For Si (diamond), the question was at which thickness of a hydrogen-capped film with (001) faces its minimum direct gap would equal 3.42 eV, within 0.08 eV. It was answered with HSE06 calculations run in VASP. All crystal structures came from an earlier relaxation with PBEsol. The calculations could be set up only at the following settings: 4.1, 6.8, 9.5 and 12.2 Å.

The search began at 6.8 Å, which gave 2.41 eV. The value fell short of the target, and one run alone gave no direction. A run at 12.2 Å followed and gave 1.76 eV. The last step went the wrong way, so the next run was at 4.1 Å, on the other side. It gave 3.38 eV. This met the target within the tolerance. In all, three runs were made.